This search looks for the share of As replaced by P at which the heat capacity at 300 K of GaAs (zinc blende) comes to 23.32 J/(K·mol of atoms), within 0.07 J/(K·mol of atoms), using PBEsol in VASP. For this question, the workflow performs runs at 0, 25, 50, 75 and 100 % and at no intermediate setting.

A first run at 100 % returns 21.88 J/(K·mol of atoms). An extreme setting gives the first value, and that value is too low. The search therefore continues on the one remaining side with 75 %, which returns 22.27 J/(K·mol of atoms). From a linear estimate on the last two points, the target lies at about 8 %. The run at the nearest setting, 0 %, gives 23.35 J/(K·mol of atoms). That is within the tolerance, which ends the search after three runs.

The table below lists all runs described above in the order in which they were made.

```
share replaced (%),isobaric heat capacity at 300 K (J/(K·mol of atoms))
100,21.88
75,22.27
0,23.35
```